Goal: the pressure at which the lattice parameter a of GaIn5As3N3 (P3m1) reaches 3.394 Å, within 0.008 Å. Calculations use PBEsol in VASP. The choice is limited to 0, 5, 10 and 20 GPa. Runs at other settings are not possible.

First setting 0 GPa. The value comes out as 3.493 Å.

The value so far is too high. It is known that pressure usually shortens the lattice parameters. So the next setting is 5 GPa. It gives 3.439 Å.

Drawing a straight line through the two latest runs points to about 9.2 GPa. So the next run is at 10 GPa, which gives 3.394 Å.

This lies within the tolerance. The search ends.

Here are the runs, in the order in which they were done.

| pressure (GPa) | a (Å) |
|---|---|
| 0 | 3.493 |
| 5 | 3.439 |
| 10 | 3.394 |